Searching crystals of space group I4mm for a chosen effective hole mass

We look for an effective hole mass of 1.364 mₑ, within 0.050 mₑ, among 14 crystals of space group I4mm. Each candidate is calculated separately. The method is PBEsol, the program VASP.

The table shows the minimum direct gap for each candidate. These values come from earlier calculations.

| candidate | minimum direct gap (eV) |
|---|---|
| ZrGe2SnO6 | 2.50 |
| Pb5Te2SeS2 | 0.46 |
| Ba3ZrHfO7 | 3.32 |
| Ba4BiPO | 0.47 |
| SrTi2PbO6 | 2.01 |
| Ca3HfGeO7 | 3.34 |
| LaScCdO4 | 1.70 |
| Ba2Ca2BiAsS | 0.39 |
| YScInN3 | 0.57 |
| ScBiTeO2 | 1.64 |
| ZrTiSn2O6 | 2.22 |
| Sr3HfTiO7 | 2.10 |
| HfSnPb3O7 | 2.05 |
| KNa2LiO2 | 1.87 |

The minimum direct gap helps us here. In earlier results for crystals of space group I4mm, crystals with a larger minimum direct gap mostly also had a larger effective hole mass.

We start with YScInN3. The result is 0.375 mₑ.

The result is too low. A crystal with a larger minimum direct gap should help. We choose HfSnPb3O7, at 2.05 eV, and get 0.792 mₑ.

The value is below the target. Next comes Ba3ZrHfO7, whose minimum direct gap is larger at 3.32 eV. The result is 1.341 mₑ.

So this is the crystal we were looking for.